Which of 11 crystals that contain zirconium has a density of states near the Fermi level of 1.133 states/eV per atom, within 0.030 states/eV per atom? We calculate the density of states near the Fermi level for one candidate at a time, using r2SCAN in GPAW 26.7.0. A different method, PBE, was used to relax the structures first.

The mean atomic mass is already known for every candidate. It is listed below.

<table>
<tr><th>candidate</th><th>structure</th><th>mean atomic mass (u)</th></tr>
<tr><td>ZrTiSi2</td><td>Pmn2_1</td><td>48.82</td></tr>
<tr><td>ZrFe2</td><td>cubic Laves</td><td>67.64</td></tr>
<tr><td>Cs2BaZrS4</td><td>P-3m1</td><td>77.83</td></tr>
<tr><td>ZrWS2</td><td>Pmm2</td><td>84.80</td></tr>
<tr><td>Zr2HfC3</td><td>I4/mmm</td><td>66.16</td></tr>
<tr><td>ZrSi</td><td>Pnma</td><td>59.65</td></tr>
<tr><td>ZrTiC2</td><td>P-6m2</td><td>40.78</td></tr>
<tr><td>Zr2Nb2N3</td><td>I4/mmm</td><td>58.61</td></tr>
<tr><td>ZrPd</td><td>CsCl type</td><td>98.82</td></tr>
<tr><td>ZrTaC2</td><td>P4/mmm</td><td>74.05</td></tr>
<tr><td>Zr2GeSn</td><td>P3m1</td><td>93.45</td></tr>
</table>

For crystals that contain zirconium, earlier results suggest a pattern. Where the mean atomic mass is higher, the density of states near the Fermi level is mostly higher as well. We let this guide the search. We begin with Zr2HfC3. Its density of states near the Fermi level comes out as 0.120 states/eV per atom. Too low. To bring the value up, we move to a higher mean atomic mass. The next candidate is Zr2GeSn with 93.45 u, and it gives 0.664 states/eV per atom. That is too low, so next we pick a crystal with a higher mean atomic mass: ZrPd, at 98.82 u. It gives 1.119 states/eV per atom. That is close enough to 1.133 states/eV per atom, and the search ends with this crystal.